# Screening crystals that contain bismuth for a chosen minimum direct gap

We have 8 crystals that contain bismuth, and we want the one whose minimum direct gap comes to 1.026 eV, give or take 0.080 eV. Each candidate gets its own LAK calculation in VASP 6.6.1. We took the structures as relaxed with LDA and did not relax them again. Here is the mean atomic mass of each candidate, known before the search starts.

| candidate | structure | mean atomic mass (u) |
|---|---|---|
| Ag2Bi2Se3S | Imm2 | 112.83 |
| Li2NbBiO6 | R3 | 41.18 |
| Na2Bi2Se3S | Imm2 | 91.61 |
| ScAl2BiO6 | I-42m | 40.39 |
| TaSn2BiO6 | I4/m | 72.33 |
| Li2Bi2Se3S | Imm2 | 87.60 |
| Bi3SbTe5Se | Cm | 146.57 |
| TaPb2BiO6 | I4/m | 90.03 |

Earlier results give a useful rule for crystals that contain bismuth: where the mean atomic mass is higher, the minimum direct gap is mostly smaller. We let this guide the choice.

1. We start with Ag2Bi2Se3S, and its minimum direct gap comes out as 0.335 eV.
2. As the result falls short of the target, TaPb2BiO6, with a lower mean atomic mass of 90.03 u, is calculated next and gives 2.352 eV.
3. The result exceeds the target. The next choice, Na2Bi2Se3S, has a higher mean atomic mass of 91.61 u and gives 1.099 eV.

We can stop here. Na2Bi2Se3S comes out at 1.099 eV, which is on target, after three runs.